Calculations with PBEsol in VASP, done for one candidate at a time, are used to find which of 16 crystals that contain titanium has a formation energy of -3.29 eV/atom, within 0.10 eV/atom.

Earlier calculations give the following values of volume per atom for the candidates.

| candidate | volume per atom (Å³) |
|---|---|
| HfTi3ZnAu (Cm) | 16.95 |
| Zr3TiO8 (Amm2) | 10.79 |
| Li2TiTa (Pmm2) | 16.72 |
| Zr3Ti3Al2Ni (Amm2) | 17.78 |
| TiNbIr6 (P-6m2) | 14.39 |
| HfTiO4 (Cm) | 13.14 |
| ZrTi2FeNi2 (P2_1/m) | 13.96 |
| Ti3PbB (Pm-3m) | 15.94 |
| Zr2HfTiO8 (Cm) | 13.39 |
| Ti2MnO4 (spinel) | 10.83 |
| Ti3Co3Si2Ge (P-6) | 12.79 |
| Hf3TiAlSi3 (Pm) | 16.69 |
| Ba4TiNbSn2O12 (I4/mmm) | 13.81 |
| TiTaSi2 (Pmm2) | 14.84 |
| HfTiV2Si4 (Pm) | 14.26 |
| HfTi2V3N6 (C2/m) | 9.25 |

Earlier results for crystals that contain titanium show that those with a larger volume per atom mostly also have a higher formation energy. This guides the choice of candidates.

The first candidate is HfTiV2Si4, with a formation energy of -0.61 eV/atom. With the value above the target, Zr3TiO8 is tried next for its smaller volume per atom of 10.79 Å³. The result is -3.39 eV/atom. With this crystal found, the search is complete after two runs.